## Finding the biaxial strain in the (001) plane at which LaPd2Si2 (I4/mmm) reaches a target density

Calculations with CHGNet 0.3.0 in the chgnet package are used to find the biaxial strain in the (001) plane at which the density of LaPd2Si2 (I4/mmm) equals 7.28 g/cm³ to within 0.01 g/cm³. Only the settings -0.75, 0, +0.75 and +1.5 % were available for the runs.

A first run is made at 0 % and gives 7.32 g/cm³.

It is known that stretching a crystal usually lowers its density. With the present value too high, the next run therefore uses +0.75 %, which yields 7.28 g/cm³. With this value inside the tolerance, the search is complete after two runs.